### Band gap of BaSrZr2O6 (Amm2) as a function of shear strain between [100] and [010]

This section determines the shear strain between [100] and [010] at which the band gap of BaSrZr2O6 (Amm2) reaches 3.773 eV, within 0.009 eV, using r2SCAN calculations in VASP. A relaxation with PBEsol preceded these calculations and supplied the crystal structures. Calculations are available only at the settings 0, +1.12, +2.25 and +3.38 %.

Starting at 0 %, the calculation returns 3.811 eV.

The value from the first run, made at the end of the available range, is too high. The search accordingly moves to the settings that remain on one side, beginning with +2.25 %, which gives 3.745 eV.

A linear estimate from the last two results places the target near +1.3 %. The closest setting available, +1.12 %, yields 3.788 eV.

No available setting meets the target within the tolerance. The target of 3.773 eV lies between the results for the neighbouring settings +1.12 % and +2.25 %, but neither result is close enough. The nearest is +1.12 %, with 3.788 eV, and a linear interpolation between the two reaches the target at about +1.5 %.